Here the task is to pick, out of 13 crystals that contain lanthanum, one whose maximum zone-centre phonon frequency without LO shift is 375.0 cm⁻¹, within 20.0 cm⁻¹. Each candidate is run separately with MACE-MPA-0 in MACE. For each candidate, the volume per atom is available from earlier calculations:

| candidate | structure | volume per atom (Å³) |
|---|---|---|
| Sr2LaZrO6 | Fm-3m | 17.105 |
| La2LuAlO6 | P-6m2 | 15.043 |
| LaYO3 | P-3m1 | 15.220 |
| KLaC2O6 | C2/m | 14.813 |
| LaYRu4As4 | C2/m | 18.333 |
| NaLaZr2O6 | P4/mmm | 14.365 |
| La2GaInO6 | R3 | 14.519 |
| NaLaZr2O6 | Amm2 | 14.599 |
| LaZnAgAs2 | P3m1 | 23.009 |
| LaScAl2O6 | Imm2 | 10.544 |
| LaIrSi3 | I4mm | 18.319 |
| SrLaTi2O6 | I-42m | 12.332 |
| La4BiSbS4 | P4/mmm | 30.400 |

Going by earlier results for crystals that contain lanthanum, those with a larger volume per atom mostly have a lower maximum zone-centre phonon frequency without LO shift. This guides which one to try.

A first run on LaYO3 yields 554.1 cm⁻¹.

Since the result is above the target, I picked LaIrSi3, with a larger volume per atom of 18.319 Å³, and got 367.0 cm⁻¹.

Close enough: this is the crystal that was wanted.